TiC (rock salt): solving for the biaxial strain in the plane normal to [001] at a wanted pressure

The aim is the biaxial strain in the plane normal to [001] at which TiC (rock salt) has a pressure of -12.3 GPa (tolerance 0.9 GPa). Runs were done with r2SCAN in the unnamed code. The setting can only take the values -1.24, -0.84, +0.84, +4 and +4.98 %.

At +0.84 % the result is -3.2 GPa.

The value so far is too high. Since stretching a crystal lowers the pressure in it, the next setting to try is +4 %, which gives -12.7 GPa.

This meets the target within the tolerance. Total: two runs.

For exactly -12.3 GPa, interpolation between the runs gives about +3.867 %.